At which share of La replaced by Y does the lattice parameter a of LaCuO2 (R-3m) reach 3.65 Å, within 0.02 Å? Calculations with PBEsol in the unnamed code are used to find out. Only the settings 0, 33.3, 66.7 and 100 % can be computed.

Starting at 66.7 %, the calculation returns 3.61 Å. The value is below the target, but the direction of change is not yet known. At 100 %, a second run gives 3.51 Å.

The last step went the wrong way. The next run is therefore at 33.3 %, on the other side, and gives 3.72 Å. No available setting reaches the target of 3.65 Å within the tolerance. It lies between the results for the neighbouring settings 33.3 % and 66.7 %. The closer of these is 66.7 %, which gives 3.61 Å. By linear interpolation, the target would be reached at about 55 %.